Screening crystals that contain phosphorus for a target density

Suppose a density of 4.9 g/cm³ is required, within 0.1 g/cm³. Which of 12 crystals that contain phosphorus provides it? We calculate candidates one at a time, using SevenNet with SevenNet-0.

The table gives the known mean atomic mass of the candidates.

```
candidate	mean atomic mass (u)
BP (R-3m)	20.89
Al4Ga2As4PN (C222)	49.34
Ca3In2P4 (Pnnm)	52.64
Li2Fe2AsP (P4mm)	38.58
Al2PN (P3m1)	24.74
TaVSi2AsP (P4mm)	65.66
Al2GaBP4 (P3m1)	32.30
AlBP2 (P-4m2)	24.93
In4As3P (Amm2)	89.38
Ga3InSb2P2 (Cm)	78.68
AlGa5Sb5P (Cm)	84.61
Al3InBP5 (Cm)	36.14
```

For crystals that contain phosphorus, a higher mean atomic mass mostly goes with a higher density, as earlier results show. We use this to choose.

1. For Ca3In2P4, the first candidate, the result is 3.6 g/cm³.
2. Too low, then. Next is AlGa5Sb5P, whose mean atomic mass of 84.61 u is higher, and it yields 4.9 g/cm³.

That result matches the target of 4.9 g/cm³, and the search stops after two runs.